### Screening of crystals that contain oxygen for a target band gap

Among 14 crystals that contain oxygen, the aim was to find one with a band gap of 3.4 eV within 0.2 eV. The band gap was calculated for one candidate at a time with RPBE+D3 in GPAW. These calculations were performed on structures previously relaxed with PBEsol. Known values of the mean atomic mass for all candidates were as follows.

```
candidate  structure  mean atomic mass (u)
SnSiO4        P2_1/c                    35
SiCO4           P2_1                    17
SnO2          P3_221                    50
Ba3TeO2       I4/mmm                    95
CdCu2SnO4      P-3m1                    53
InCuTeO         Pmm2                    80
Zn5CdO6           R3                    45
Ba3SeO2       I4/mmm                    87
Si2SnO6         C222                    30
Ba3SO2        I4/mmm                    79
SnCO4           P2_1                    32
SiGeO4            C2                    27
GeSnO2        P2_1/m                    56
IClO             R-3                    59
```

The choice was guided by earlier results for crystals that contain oxygen, in which a higher mean atomic mass mostly went with a smaller band gap.

The first candidate was SiGeO4, for which the band gap came out as 4.3 eV. As the last result was too high, the search moved to a higher mean atomic mass and took SnSiO4 (35 u), giving 2.0 eV. The straight line through the previous two results reached the target at a mean atomic mass of about 30 u. Among those left, Si2SnO6 was nearest, at 30 u, and its result was 3.5 eV. This crystal met the requirement, and the search ended after three runs.